We look for the biaxial strain in the (001) plane that gives Zn4Cd2Te3S3 (Cm) a volume per atom of 26.178 Å³, within 0.030 Å³, using r2SCAN calculations in the unnamed code. The available runs cover 0, +1, +2 and +3 % and nothing in between.

At +1 %, the first calculation yields 25.967 Å³. So far the result is too low, and stretching a crystal usually gives it more volume. That points the search toward +2 %, where the value becomes 26.195 Å³. With the target reached within the tolerance, no further runs are needed. In total the search took two runs.